**Tuning the effective hole mass of CsInO2 (P6_3/mmc) by pressure**

The question addressed is which pressure brings the effective hole mass of CsInO2 (P6_3/mmc) to 0.91 mₑ, within 0.01 mₑ. Answers are obtained from WC calculations carried out in FLEUR MaX-R8.1. All structures were first relaxed using PBEsol, and the present calculations were performed on these relaxed structures. Within this study, a crystal can be evaluated at 0, 4, 8 and 16 GPa only.

A first calculation is made at 4 GPa and returns 0.89 mₑ.

The result lies below the target. To establish which way to proceed, the calculation is repeated at 8 GPa, with the result 0.91 mₑ.

The result lies within the tolerance, so the search is concluded.